Among 10 crystals that contain arsenic, one with an effective hole mass of 0.24 mₑ (tolerance 0.01 mₑ) is sought. Each candidate is calculated in turn with PBE in GPAW.

From earlier calculations, the candidates have the following band gaps.

<table>
<tr><th>candidate</th><th>structure</th><th>band gap (eV)</th></tr>
<tr><td>Al2Ga2SbAs3</td><td>Cmm2</td><td>0.4</td></tr>
<tr><td>Al2InAs3</td><td>P3m1</td><td>0.6</td></tr>
<tr><td>Al6SbAs4P</td><td>Cm</td><td>1.3</td></tr>
<tr><td>Ga3BAs4</td><td>P-43m</td><td>0.5</td></tr>
<tr><td>Al4AsP3</td><td>P-43m</td><td>1.3</td></tr>
<tr><td>Na4Ag2SbAs</td><td>Amm2</td><td>0.6</td></tr>
<tr><td>Al2GaIn2As5</td><td>Cm</td><td>0.4</td></tr>
<tr><td>Al2Ga2Sb3As</td><td>Fmm2</td><td>0.3</td></tr>
<tr><td>Al4SbAsP2</td><td>P-42m</td><td>0.6</td></tr>
<tr><td>Al3SbAs2</td><td>Pm</td><td>0.9</td></tr>
</table>

Among crystals that contain arsenic, a larger band gap has mostly gone with a larger effective hole mass in earlier results, and the choice follows this.

For Al3SbAs2, tried first, the effective hole mass comes out at 0.22 mₑ. Too low, hence Al6SbAs4P, with band gap 1.3 eV, which is larger. It gives 0.24 mₑ. This matches 0.24 mₑ within the tolerance, so this crystal is the one looked for.